Using PBE in GPAW, the band gap of Si3Ge3N8 (R-3m) is calculated at several values of the share of Ge replaced by Zr until it comes to 0.732 eV, within 0.200 eV. The available settings are 0, 33.3, 66.7 and 100 %. Runs at other values are not possible.

At 66.7 % the result is 0.330 eV. That is lower than wanted, but from one run the direction is unclear. A run at 100 % gives 0.000 eV. A straight line through the last two runs reaches the target at about 26 %. The nearest available setting is 33.3 %, which gives 1.165 eV. Result: no setting found. Between 33.3 % and 66.7 % there is no further setting to try, and the target 0.732 eV lies between their results without either being within the tolerance. Closest: 66.7 %, 0.330 eV. Estimated crossing by a straight line: about 51 %.